Target: a lattice parameter c of 6.7354 Å for Si3Ge4Sn (Cm), within 0.0100 Å. To get there, the share of Ge replaced by C is changed and each run is calculated in CP2K 2026.2 with PBE. The available settings are 0, 6.25, 12.5 and 25 %, and no others can be run.

The first setting tried is 0 %, which gives 7.0290 Å.

Too high on the first run, which already used an extreme setting. The remaining choices all lie on one side. Trying 6.25 %: 6.9560 Å.

Drawing a straight line through the two latest results points to roughly 25.1 %. At 25 %, the nearest setting, the value is 6.7413 Å.

That is within the tolerance of the target, so the search stops here.

Below are the runs, in the order they were done.

| share replaced (%) | c (Å) |
|---|---|
| 0 | 7.0290 |
| 6.25 | 6.9560 |
| 25 | 6.7413 |